I sought the biaxial strain in the (0001) plane at which the density of Si5Ge4Sn (R3m) reaches 4.035 g/cm³ within 0.009 g/cm³, using PET-OMAD-S calculations in UPET 0.3.1. Calculations can be carried out only at the following settings: -1.6, -0.8, 0, +0.8 and +1.6 %.

The first run, at 0 %, gave 4.086 g/cm³.

It is known that stretching a crystal usually lowers its density. As my value so far was too high, I moved to +1.6 %, where the calculation gave 3.992 g/cm³.

The last two runs, joined by a straight line, point to about +0.87 %. At +0.8 %, the closest available setting, I obtained 4.039 g/cm³.

The result agrees with the target within the tolerance, and the search was complete after three runs.